## Selecting one of the crystals that contain nitrogen by its band gap

Target: a band gap of 3.1 eV, within 0.1 eV. Candidates: 15 crystals that contain nitrogen. Each is calculated with AM05 in Quantum ESPRESSO, one at a time. Before these calculations, all structures had been relaxed with PBEsol.

We already have the mean atomic mass for every candidate, as follows.

```
candidate   structure  mean atomic mass (u)
TiNbCN           P3m1                 41.70
GaIn2N3          Immm                 56.90
ScGa5N6            Cm                 39.80
Hf5GeN8         F-43m                 76.94
Sc3GaIn2N6         Cm                 43.19
Hf4Cr3N7         C2/m                 69.14
B3SbAs2N2        P3m1                 41.51
Sr2ZrHfN4        C2/m                 62.62
Y3AlN4          P-43m                 43.72
Si3Ge3N8           Pm                 29.59
YIn3N4           Pmmm                 61.17
GaInAsN            Pm                 68.37
ZrRuWN3           P-6                 69.69
Sr2HfSnN4        C2/m                 66.06
NaNO3            R-3c                 17.00
```

The choice is guided by earlier results for crystals that contain nitrogen. In these, the band gap is mostly smaller where the mean atomic mass is higher.

First candidate: Sr2HfSnN4. Result: 1.1 eV. The value is below the target, so we pick a lower mean atomic mass. ScGa5N6 has 39.80 u and gives 2.2 eV. The linear estimate for the mean atomic mass is about 18.31 u. NaNO3 comes closest among the remaining candidates, at 17.00 u. Result: 3.0 eV. This meets the target of 3.1 eV. The search ends here.